The question is which of 11 films that contain indium reaches an ionisation energy of 5.71 eV within 0.03 eV. Calculations with r2SCAN in VASP address one candidate at a time. Earlier calculations give the following values of band gap for the candidates.

```
candidate,crystal structure,film,band gap (eV)
InP(11-20),wurtzite,6.2 Å,1.562
AlGaIn3Sb5(11-20),R3m,9.0 Å,1.000
AlIn2As2P(010),Imm2,12.5 Å,1.426
InAs(11-20),wurtzite,4.3 Å,2.078
GaIn4As5(100),I-4,19.0 Å,0.959
AlIn2AsP2(010),Cm,6.2 Å,0.895
Ga2InP3(110),Cmc2_1,7.7 Å,2.094
GaIn2P3(010),Imm2,6.1 Å,0.912
InAlN2(11-20),R3m,6.6 Å,1.298
In3AsP2(11-20),P3m1,4.3 Å,2.017
In3AsPN(11-20),P3m1,4.0 Å,1.845
```

Guide for the choice: in earlier results on films that contain indium, those with a larger band gap mostly had a higher ionisation energy.

The search begins with GaIn2P3(010), which gives 5.23 eV.

The value is too low. InP(11-20), with a larger band gap of 1.562 eV, comes next and gives 5.70 eV.

This crystal is the one sought. Search complete.